Using HISS in the unnamed plane-wave code, the minimum direct gap is calculated candidate by candidate until one of the 15 crystals that contain gallium comes within 0.200 eV of 0.922 eV. Each candidate's mean nearest-neighbour distance comes from earlier calculations and is shown in the following table.

```
candidate	structure	mean nearest-neighbour distance (Å)
Al2GaIn2P5	R3m	2.389
MgGaInO4	R3m	1.972
LuGaO3	R-3c	1.992
Ga2Cu2Se3S	C2	2.337
Al2GaIn2As5	R3m	2.478
AlGaIn2Te4	I-42m	2.815
LaGaO3	R-3c	2.054
Ga2TeSeS	Cc	2.371
Li3AlGa2O6	P-31m	1.985
Al2GaIn2Sb5	R3m	2.683
Ga4C3	R-3m	1.994
GaCuSe2	I-42d	2.414
AlGa2Au3O6	C2/m	1.971
MgGaInSe4	R3m	2.503
GaAgO2	R-3m	2.011
```

Guided by earlier results for crystals that contain gallium, the search assumes that a larger mean nearest-neighbour distance mostly means a smaller minimum direct gap. A first calculation for LaGaO3 yields a minimum direct gap of 6.891 eV. That is too high, so a crystal with a larger mean nearest-neighbour distance comes next: AlGaIn2Te4, with 2.815 Å. It gives 0.380 eV. A linear estimate from the last two results gives a mean nearest-neighbour distance of about 2.752 Å. With 2.683 Å, Al2GaIn2Sb5 is the closest of the remaining crystals, and it yields 0.916 eV. The search ends here, since this crystal meets the target of 0.922 eV.